The question is which strain along [1-100] under uniaxial stress gives SiC (R3m) a volume per atom of 10.46 Å³, to within 0.01 Å³. I answered it with PBEsol calculations in VASP 6.6.1. Runs are only available at -0.75, 0, +0.75 and +1.5 %.

Starting at 0 %: 10.35 Å³.

The value is too low, and since stretching a crystal usually gives it more volume, the next run uses +1.5 %. It gives 10.46 Å³.

That meets the target of 10.46 Å³ within the tolerance, so no further runs are needed.